We want the biaxial strain in its plane at which Tl2O (single layer) has a film height of 2.979 Å, give or take 0.008 Å. I used PBEsol in Quantum ESPRESSO to find it. At the moment the only settings I can compute are -3, -1.5, 0, +1.5 and +3 %.

At 0 %, the first result is 3.054 Å. The value is above the target. With a single run the direction is unclear, so I tried +1.5 %. That gives 3.019 Å. From the last two runs, a linear estimate gives about +3.2 %. The closest available choice is +3 %. The result there is 2.979 Å. This one is within the tolerance. The search is finished.